Goal: find the biaxial strain in the (001) plane at which InBN2 (P-4m2) has an elastic constant C33 of 430.6 GPa (±2.0 GPa). All runs used PBEsol in Quantum ESPRESSO 7.5. Runs are only available at -1, -0.5, 0, +0.5 and +1 %.

The first run, at +1 %, gives 405.5 GPa.

Since the starting run used an extreme setting and fell short, everything left lies on one side of it. 0 % is next and gives 429.6 GPa.

That meets the target of 430.6 GPa within the tolerance, so no further runs are needed.